## Crystals of space group Cm: locating a target Young's modulus

This entry seeks, among 16 crystals of space group Cm, one with a Young's modulus of 37 GPa, within 3 GPa. The Young's modulus is calculated for one candidate at a time with PET-OMAD-S in UPET.

Known values of the mean nearest-neighbour distance from earlier calculations are collected for all candidates here.

```
candidate      mean nearest-neighbour distance (Å)
AlGa2InSb2As2                                 2.53
Al6Sb2As3P                                    2.47
ScNbSi2Te8                                    2.69
Si3GeSnPb3                                    2.55
ZnHg3S4                                       2.43
Cd2Cu4Sn2Te7S                                 2.53
Si5Ge6Sn                                      2.41
Cd4Te3S                                       2.67
Cu5AuSn4Bi2                                   2.63
Ti3Mo3C5                                      2.06
Si5Ge3Sn4                                     2.45
Si11Sn                                        2.36
MgZn4HgSe2S4                                  2.37
SiGe9Sn2                                      2.47
AlIn5As3P3                                    2.50
Cd2TeS                                        2.60
```

Within crystals of space group Cm, earlier results link a larger mean nearest-neighbour distance to a lower Young's modulus in most cases, which guides the choice of candidates. The search opens with Cd2Cu4Sn2Te7S, whose Young's modulus comes out as 47 GPa. With the result too high, Si3GeSnPb3 is chosen for its larger mean nearest-neighbour distance of 2.55 Å. It returns 50 GPa. Contrary to the rule of thumb, Si3GeSnPb3 lands further from the target. Other factors besides mean nearest-neighbour distance play a part. With the result too high, Cd2TeS is chosen for its larger mean nearest-neighbour distance of 2.60 Å. It returns 39 GPa. That value meets the target of 37 GPa, so this crystal is the one looked for.